# Adjusting biaxial strain in the (010) plane to reach a target band gap in HfSn3O8 (Pmmm)

We want the biaxial strain in the (010) plane at which HfSn3O8 (Pmmm) has a band gap of 1.298 eV, to within 0.030 eV. The runs below use PBEsol in VASP 6.6.1. For this question, the choice is limited to 0, +1.5, +3 and +4.5 %, since those are the only settings at which runs are possible.

At 0 %, the result is 1.552 eV. Starting from an extreme setting, the first result was too high. Settings on that side are exhausted by definition, so we move inward to +3 %. The result there is 1.082 eV. From a linear estimate through the last two points, the target should be reached at roughly +1.6 %. Running at the nearest setting, +1.5 %, gives 1.315 eV. This is acceptably close to the target of 1.298 eV, so the search is complete.